**Determination of the biaxial strain in the (0001) plane at which SiC (P6_3mc) attains a specified density**

This entry determines, by calculations with Tersoff in LAMMPS, the biaxial strain in the (0001) plane that brings the density of SiC (P6_3mc) to 3.349 g/cm³ within 0.007 g/cm³. Calculations are available at the following settings only: -2.4, -1.6, -0.8 and 0 %.

The initial run is made at 0 % and gives 3.301 g/cm³. The value so far is too low. Since stretching a crystal usually lowers its density, the next setting is -1.6 %, which gives 3.398 g/cm³. A linear estimate from the last two results places the target near -0.79 %. The closest setting that can be used is -0.8 %, which yields 3.349 g/cm³. The result meets the target within the tolerance, and the search stops here, after three runs.